The volume per atom of In2TeS (Ama2) depends on the pressure. The aim is a value of 25.2 Å³, within 0.2 Å³. The runs use LDA in VASP 6.6.1. Calculations are available only at 0, 2, 4 and 6 GPa.

A first calculation at 0 GPa yields 26.7 Å³. A result that is too high calls for a change of setting. The change is chosen because pressure lowers the volume per atom. 2 GPa is taken next. It yields 25.1 Å³. The result matches the target of 25.2 Å³ within the tolerance. No further run is needed.